### Selecting from crystals that contain arsenic by band gap

Calculations with mBEEF in VASP are used to find which of 11 crystals that contain arsenic has a band gap of 0.6 eV. Candidates are taken one by one, and a deviation of up to 0.1 eV is accepted. The candidates and their known mean atomic masses are as follows.

```
candidate,structure,mean atomic mass (u)
Zn2Si2As3P,C2,55.3
MgSiAsP,I2_12_12_1,39.6
ZnSiAsP,I2_12_12_1,49.8
CaSiAsP,I2_12_12_1,43.5
Ga3AlAs4,P-43m,67.0
MgSiSbAs,I2_12_12_1,62.3
Al2GaAsP2,Imm2,43.4
ScPdAs,half-Heusler,75.4
SiSnAs2,I-42d,74.2
Be2GeSnAs4,I-4,63.6
GaAlAs2,R3m,61.6
```

Previous results for crystals that contain arsenic suggest a link: a higher mean atomic mass mostly comes with a smaller band gap. The choice of candidates follows this. For a start, Zn2Si2As3P is taken. Its band gap is 1.6 eV. That is too high, so the next candidate has a higher mean atomic mass: ScPdAs, with 75.4 u. It gives 0.6 eV. This crystal is the one that was looked for, and the search ends after two runs.